**CrMoN2 (Pmm2): volume per atom as a function of biaxial strain in the (001) plane**

Which biaxial strain in the (001) plane gives CrMoN2 (Pmm2) a volume per atom of 8.84 Å³? The tolerance is 0.01 Å³. Runs with PBEsol in Quantum ESPRESSO 7.5 settle this. Only the settings -1.5, -1, -0.5 and 0 % are available for runs.

The search starts at 0 %. The value there is 8.90 Å³. The result up to now is too high. The relevant fact is that stretching a crystal usually gives it more volume. This points toward -1 %. At -1 % the value is 8.78 Å³.

A linear estimate from the last two runs puts the target near -0.50 %. The run is made at -0.5 %, the closest setting. The result is 8.84 Å³. This is close enough to the target. No further runs are needed.